# Which of the crystals of three elements reaches the wanted Debye temperature

The aim here is to find which of 14 crystals of three elements has a Debye temperature of 164 K within 10 K, calculating the Debye temperature with r2SCAN in the unnamed code for one candidate at a time.

Previous calculations supply the mean nearest-neighbour distance for all candidates, listed in the table that follows.

```
candidate  structure  mean nearest-neighbour distance (Å)
RbMgBi        P4/nmm                                3.262
Y3ZnN          Pm-3m                                2.580
Hf4CN3         Pm-3m                                2.277
Ta2WN3         P-62m                                2.052
AlGa2Sb3       I-4m2                                2.660
MgGa2Se4         I-4                                2.443
AlCu2Ag        P-3m1                                2.595
Zr2SnC      P6_3/mmc                                2.511
NbCu2Ir       P4/mmm                                2.623
K2ICl         P4/mmm                                3.382
Zr2CN         P4/mmm                                2.324
TiCu2Mo         Pmmm                                2.589
Sc2AlRu       P4/mmm                                2.842
ZnWO3           C2/m                                1.931
```

Earlier results for crystals of three elements show that those with a larger mean nearest-neighbour distance mostly have a lower Debye temperature, and this guided the choice of candidates.

The first calculation, for MgGa2Se4, gives a Debye temperature of 245 K. Since the result lies above the target, the next candidate has a larger mean nearest-neighbour distance. It is NbCu2Ir, at 2.623 Å, and it gives 277 K. The value for NbCu2Ir runs counter to the rule of thumb and moves away from the target, so the mean nearest-neighbour distance alone does not settle the matter, and the search continues. To bring the value down, the search moves to a larger mean nearest-neighbour distance and takes Sc2AlRu (2.842 Å), which gives 454 K. Against the expected trend, the result for Sc2AlRu lies further from the target, a sign that more than the mean nearest-neighbour distance matters. The search proceeds. Being too high, the result leads to K2ICl, a candidate with a larger mean nearest-neighbour distance of 3.382 Å. Its calculation gives 170 K. This is the crystal that was sought, and the search ends here.